# Screening crystals of two elements by effective electron mass

The task is to find, among 10 crystals of two elements, one with an effective electron mass of 0.158 mₑ within 0.020 mₑ. Each candidate is calculated in turn with r2SCAN+D3(BJ) in GPAW. All structures come from an earlier relaxation with r2SCAN, a different method.

From earlier calculations, the candidates have the band gaps shown in the table.

| candidate | structure | band gap (eV) |
|---|---|---|
| Li2S3 | Cmc2_1 | 1.788 |
| Cu2S | Pn-3m | 1.665 |
| K3Bi | Fm-3m | 0.750 |
| BiCl3 | P6_3/m | 3.434 |
| K3P | Fm-3m | 1.450 |
| Li2S | Pn-3m | 3.390 |
| Ag2S | Pn-3m | 1.915 |
| Cs2S3 | Cmc2_1 | 1.665 |
| K3Sb | Fm-3m | 1.332 |
| Na2S3 | Cmc2_1 | 1.475 |

Among crystals of two elements, a larger band gap has mostly gone with a larger effective electron mass in earlier results, so the search uses this as a guide.

1. Candidate one, Li2S3, has an effective electron mass of 0.623 mₑ.
2. To bring the value down, K3Sb is taken next, since its band gap is smaller (1.332 eV). The result is 0.164 mₑ.

Here the crystal meets the target of 0.158 mₑ, and no further candidates need checking.